Here the question is which of 11 crystals of three elements reaches a volume per atom of 30.9 Å³, give or take 0.5 Å³. The volume per atom is computed for one candidate at a time, with LDA in CP2K 2026.2. Each candidate is listed with its mean atomic mass, which is known beforehand.

| candidate | structure | mean atomic mass (u) |
|---|---|---|
| Ga5InN6 | P3m1 | 45.62 |
| KIn9Ni2 | P6/mmm | 99.16 |
| MgZnO2 | Pmmn | 30.42 |
| KSbO3 | R-3 | 41.77 |
| Zn5Se2S3 | Cm | 58.10 |
| Al3GaP4 | P-43m | 34.32 |
| NiAg2Sn | Pm | 98.29 |
| Al3BP4 | Cc | 26.96 |
| Al2HgTe4 | I-4 | 109.28 |
| CdSnF4 | R-3m | 51.19 |
| MoSiC2 | P-4m2 | 37.01 |

Earlier results for crystals of three elements show that those with a higher mean atomic mass mostly have a larger volume per atom, and we use this to guide the choice.

First, Ga5InN6 is calculated, with a result of 11.9 Å³.

Because the last result is too low, the next choice is Al2HgTe4, a crystal with a higher mean atomic mass (109.28 u). It gives 30.9 Å³.

With this result inside the tolerance, the search stops here, after two runs.